Searching films that contain silicon for a target ionisation energy

Which of 14 films that contain silicon has an ionisation energy of 5.1 eV, within 0.2 eV? The ionisation energy is calculated for one candidate at a time with PBE0@PBE in GPAW. All structures were taken after a relaxation with r2SCAN.

Known from earlier work, the band gap of each candidate is shown below.

| candidate | crystal structure | film | band gap (eV) |
|---|---|---|---|
| HfSiC2(11-20) | R3m | 9.8 Å | 2.191 |
| ZrSiC2(10-10) | P6_3mc | 8.5 Å | 1.359 |
| SiO2(110) | I-42d | 7.1 Å | 6.374 |
| Si2Ge3Sn(010) | Imm2 | 12.1 Å, H-capped | 1.889 |
| Al2Si2O7(001) | C2/c | 8.8 Å | 7.187 |
| Si2Sn(100) | I-4m2 | 6.1 Å, H-capped | 2.317 |
| Si3Sn(110) | C2/m | 11.6 Å, H-capped | 2.336 |
| SiGeO4(110) | C222_1 | 15.0 Å | 7.033 |
| SnSiO4(010) | Cmmm | 12.9 Å | 4.156 |
| Si5Ge(100) | Imm2 | 5.8 Å, H-capped | 2.860 |
| LiSi2N3(110) | Cmc2_1 | 9.2 Å | 5.675 |
| SiGe(110) | zinc blende | 9.8 Å, H-capped | 2.310 |
| Li2SiO3(110) | Cmc2_1 | 14.0 Å | 6.584 |
| ZnSi2SnO6(001) | C2/c | 5.1 Å | 5.972 |

Among films that contain silicon, a larger band gap has mostly gone with a higher ionisation energy in earlier results, and the search uses this. The calculation for Si3Sn(110), the first candidate, gives 5.4 eV. The result is above the target. We turn to Si2Ge3Sn(010), whose band gap is smaller at 1.889 eV, and obtain 4.8 eV. The last two results, joined by a straight line, reach the target at a band gap of about 2.112 eV. Next comes HfSiC2(11-20), the closest left at 2.191 eV, which gives 4.5 eV. Contrary to the expectation from its band gap, HfSiC2(11-20) is further from the target. We continue with this in mind. To raise the result, we choose Si2Sn(100), whose band gap of 2.317 eV is larger. The calculation gives 5.3 eV. Its value matches the target of 5.1 eV within the tolerance, so this is the crystal the search looked for.